We want the biaxial strain in the (001) plane at which Sc2TaVO8 (I-4) has an effective hole mass of 2.137 mₑ, to within 0.006 mₑ. To find it we run r2SCAN+rVV10 in the unnamed code at several settings. Runs are possible only at -1.5, 0, +1.5 and +3 %.

Starting point: 0 %, which gives 2.169 mₑ. Above target. To learn which way the value moves, we run at +1.5 % as well and obtain 2.140 mₑ. That is within the tolerance, so the search ends here.